The task is to find a crystal with an estimated Vickers hardness of 7.22 GPa, within 0.70 GPa, among 15 crystals of space group Pmm2. The estimated Vickers hardness of each candidate is computed separately with PBEsol in VASP 6.6.1.

The table lists the bulk modulus of every candidate, taken from earlier calculations.

```
candidate	bulk modulus (GPa)
Ga2In2Sb3As	49.6
Al6Sb3AsP2	64.9
Ga4SbAs2P	67.5
InBAsP	88.4
Si3SnC4	195.9
AlInSbP	59.7
Al3GaSbAs3	65.9
B3AsP2	159.6
Al4As3P	75.8
Al2GaBSb4	61.0
Al5InP6	83.4
AlInAsP	69.8
Al2GaInSb2As2	57.3
Al2GaBN4	227.8
Al2GaBAs4	81.9
```

Among crystals of space group Pmm2, a higher bulk modulus mostly goes with a higher estimated Vickers hardness, according to earlier results. The search uses this rule.

1. We begin with Ga2In2Sb3As and obtain 3.85 GPa.
2. This is too low, so a crystal with a higher bulk modulus is tried next: Al2GaBAs4, whose bulk modulus is 81.9 GPa. It gives 7.20 GPa.

The result meets the target of 7.22 GPa, so this is the crystal that was looked for.